Finding a crystal with a target change in volume per atom among point defects in crystals that contain sulfur

The task is to find which of 12 point defects in crystals that contain sulfur has a change in volume per atom of -0.811 %, within 0.100 %. The change in volume per atom is calculated for one candidate at a time with PET-MAD-S 1.6+D3(BJ) in UPET. For each candidate, the distance to the site's neighbours is already available from earlier calculations. The values are as follows.

| candidate | crystal structure | defect | mean distance to neighbours (Å) |
|---|---|---|---|
| GeSn4Se5S5 | P3m1 | 20% Cl | 2.809 |
| Cu2HgGeS4 | I-42m | Zn-doped, cell of 32 atoms | 2.379 |
| PtSnS4 | P2/m | Te-doped, cell of 24 atoms | 2.793 |
| Sn3Se4S2 | P3m1 | Bi-doped, cell of 36 atoms | 2.783 |
| Mo4Te3Se2S3 | Cm | 16.7% I | 2.788 |
| GeSeS | P3m1 | P-doped, cell of 27 atoms | 2.381 |
| BiSbTe2S | R3m | 25% Pb | 2.878 |
| Al8Se7S | Cm | Pb-doped, cell of 32 atoms | 2.731 |
| SnS2 | P6_3mc | 25% Cl | 2.800 |
| HfSnS4 | P2/m | Sc-doped, +1.5% biaxial strain in the (100) plane, cell of 24 atoms | 2.590 |
| ZrSnSe3S | P3m1 | Br-doped, −1% biaxial strain in the (0001) plane, cell of 24 atoms | 2.813 |
| ZrHfSeS3 | P3m1 | Cl-doped, cell of 24 atoms | 2.681 |

Earlier results for point defects in crystals that contain sulfur show that those with a larger distance to the site's neighbours mostly have a larger change in volume per atom. This guides which candidate to try next.

The first candidate is SnS2 with 25% Cl, and its change in volume per atom comes out as 3.968 %.

The target lies below this result, so the search continues with Zn-doped Cu2HgGeS4, which has a smaller distance to the site's neighbours of 2.379 Å. It yields -1.674 %.

That is too low, so the next candidate has a larger distance to the site's neighbours: Sc-doped HfSnS4, with 2.590 Å. It gives -0.785 %.

Since this matches -0.811 % within the tolerance, the search ends with this crystal.